## Searching crystals of space group R3m for a wanted minimum direct gap

The goal is to find, among 12 crystals of space group R3m, one with a minimum direct gap of 1.226 eV to within 0.060 eV. We compute the minimum direct gap candidate by candidate, using r2SCAN+rVV10 in the unnamed code. Here is the mean atomic mass of each candidate, which is already known:

```
candidate	mean atomic mass (u)
WS2	83
InSe	97
Cd2TeSe	108
CdZnS2	60
Zn2Cd3Te5	111
Sc2O3	28
Y2ScGaN4	44
GaInAs2	84
InTe	121
InS	73
HgZnTe2	130
Bi4Te3S3	131
```

Earlier results for crystals of space group R3m show that those with a higher mean atomic mass mostly have a smaller minimum direct gap, so we use that to choose.

Starting with HgZnTe2, we get a minimum direct gap of 0.401 eV. Below the target. Next is Cd2TeSe, whose mean atomic mass is lower at 108 u, giving 0.624 eV. Taking a straight line through the last two results, the target lands at a mean atomic mass near 49 u, so we try Y2ScGaN4, at 44 u, and get 1.759 eV. From a straight line through the last two results, we'd want a mean atomic mass around 74 u. That points to InS (73 u), with a result of 1.208 eV. That matches 1.226 eV, so the search ends here after four runs.